At which biaxial strain in the (0001) plane would the density of ZnS (P6_3mc) come to 4.23 g/cm³, within 0.01 g/cm³? This was determined by LDA calculations in CP2K 2026.2. Calculations could be carried out only at -0.8, 0, +0.8 and +1.6 %.

A first calculation was made at 0 %. The result was 4.32 g/cm³. Because stretching a crystal usually lowers its density, a result that was too high indicated which side to search next. The workflow ran +1.6 % and obtained 4.23 g/cm³. This value was accepted as within the tolerance, which ended the search.